## The share of As replaced by P required for a given lattice parameter b of Al4SbAs3 (Amm2)

Calculations with PET-MAD-S 1.6 in UPET 0.3.1 are used to find the share of As replaced by P at which the lattice parameter b of Al4SbAs3 (Amm2) comes to 8.1400 Å, allowing a deviation of 0.0100 Å. Calculations can be performed only at the following settings: 0, 33.3, 66.7 and 100 %.

A first calculation at 66.7 % yields 8.0673 Å.

The value falls short of the target. One run alone does not indicate the direction of change, so a further run follows at 33.3 %, giving 8.1441 Å.

It agrees with the target of 8.1400 Å within the tolerance, which concludes the search.

An interpolation between the runs places the exact value of 8.1400 Å at approximately 35.1 %.